**The mean nearest-neighbour distance of LaTiSO2 (P4/mmm) as a function of pressure**

To determine the pressure that gives LaTiSO2 (P4/mmm) a mean nearest-neighbour distance of 2.234 Å (within 0.002 Å), I performed calculations with PBE in VASP 6.6.1. The available data are limited to the settings 0, 2, 4, 6 and 8 GPa.

A first calculation at 0 GPa yields 2.246 Å.

It is known that pressure usually brings the atoms closer together. With the current value too high, this points me towards 2 GPa, where the result is 2.235 Å.

That is close enough to 2.234 Å, and the search is complete.